The target was a substitution energy of -0.7 eV, within 0.1 eV, among 12 chlorine-doped crystals. Calculations used PBEsol in the unnamed plane-wave code, one candidate at a time.

The table below records the distance to the site's neighbours of each candidate, taken from earlier calculations.

```
candidate   crystal structure                                                                defect  mean distance to neighbours (Å)
Ga2CuAsSe2              I-4m2                                            Cl-doped, cell of 30 atoms                           2.5790
TiNbS4                   Cmmm                                            Cl-doped, cell of 24 atoms                           2.6869
Hf5Te4                   I4/m                                            Cl-doped, cell of 27 atoms                           2.7683
MnCdSe2                    Cm                                            Cl-doped, cell of 32 atoms                           2.6934
Zn2CdS3                 I-4m2                                            Cl-doped, cell of 30 atoms                           2.6175
Na4SeSO8                 F222                                            Cl-doped, cell of 28 atoms                           2.6816
KNaTa2O6               P4/mmm                                            Cl-doped, cell of 40 atoms                           2.3939
Nb5C2N3                 P-6m2                                            Cl-doped, cell of 40 atoms                           2.3657
PtS                  P4_2/mmc  Cl-doped, −0.75% biaxial strain in the (001) plane, cell of 32 atoms                           2.3864
ThGeTe                 I4/mmm                                            Cl-doped, cell of 30 atoms                           3.4474
Mg2ZnCd2S5               Imm2                                            Cl-doped, cell of 30 atoms                           2.6687
Zr2CN                  P4/mmm                                            Cl-doped, cell of 32 atoms                           2.5067
```

Earlier results for chlorine-doped crystals showed that those with a larger distance to the site's neighbours mostly had a lower substitution energy. This trend guided the choice of candidates.

First, Cl-doped Na4SeSO8 was calculated. Its substitution energy came out as 1.6 eV. Above target, so the search moved to a larger distance to the site's neighbours: Cl-doped ThGeTe (3.4474 Å) gave -0.7 eV. With this result inside the tolerance, the crystal was identified and no further candidates were examined. The search used two runs.